**Selecting a crystal by mean nearest-neighbour distance from crystals of space group R3**

To find which of 15 crystals of space group R3 has a mean nearest-neighbour distance of 1.76 Å within 0.03 Å, I calculated the candidates one by one using CP2K at the PBE+D3 level. Below, each candidate is listed with its mean atomic mass, which is already known.

```
candidate       mean atomic mass (u)
ZnCdSn2O6                         51
Ba3Mg2ZnB3O9F3                    36
MgZnSn2O6                         42
LuGaIn2O6                         57
ZnCuSn2O6                         46
ZnSnBr6                           83
In2CdGeO6                         51
Lu2GaInO6                         63
Lu3GaO6                           69
AlGa2InO6                         38
Ba3Mg2CdB3O9F3                    38
Al2GaInO6                         33
AlGaIn2Se6                        80
SnPbBr6                          101
MgIn2GeO6                         42
```

Among crystals of space group R3, a higher mean atomic mass has mostly gone with a larger mean nearest-neighbour distance in earlier results. This guided the choice of candidates.

1. A first calculation for ZnCdSn2O6 gave 2.09 Å.
2. With the result too high, a lower mean atomic mass was called for, and Ba3Mg2ZnB3O9F3 (36 u) came next, giving 1.77 Å.

With this result inside the tolerance, this crystal is the one sought, found after two runs.